### Finding the pressure that gives KI (NiAs type) the right volume per atom

This search looks for the pressure that brings the volume per atom of KI (NiAs type) to 38.575 Å³, to within 0.400 Å³, using PBE in VASP. Runs are available at 0, 1, 2 and 3 GPa and at no other settings.

Starting at 0 GPa, the calculation returns 46.523 Å³. So far the result is too high. Physics offers a guide here: pressure lowers the volume per atom. Following that hint, the next run uses 1 GPa and yields 42.998 Å³. A linear estimate from the last two runs points to roughly 2.3 GPa, so the next run uses the nearest available setting, 2 GPa, and yields 40.560 Å³. Fitting a straight line to the last two points puts the target near 2.8 GPa. At 3 GPa, the nearest setting available, the result is 38.700 Å³. That falls inside the tolerance, which brings the search to a close.